## Density of Zr3CN2 (Immm) as a function of strain along [001] under uniaxial stress

The question is which strain along [001] under uniaxial stress brings the density of Zr3CN2 (Immm) to 7.118 g/cm³, within 0.008 g/cm³. It is answered with PBEsol in VASP. Values are available at -2, -1, 0, +1 and +2 %. Other settings have no entries.

Run 1 is at 0 %. The result is 7.157 g/cm³.
So far the result is too high. We know that stretching a crystal usually lowers its density. This points to +1 %, which gives 7.119 g/cm³.
This is close enough to 7.118 g/cm³. The search is complete.